# Reaching a set band gap in Na6BrCl5 (Cmmm) by adjusting the biaxial strain in the (010) plane

This section searches for the biaxial strain in the (010) plane at which Na6BrCl5 (Cmmm) has a band gap of 4.82 eV, within 0.01 eV. The runs use PBE in VASP. Results are available for -1.5, -1, -0.5 and 0 %, and nowhere in between.

At 0 %, the starting run gives 4.80 eV. A first run at the edge of the range gave a value that was too low. Because settings remain on one side only, −1 % is tried next. It gives 4.85 eV.

Drawing a straight line through the last two results puts the target near −0.40 %. The closest setting on offer, −0.5 %, gives 4.82 eV. This is within the tolerance, so the search ends here.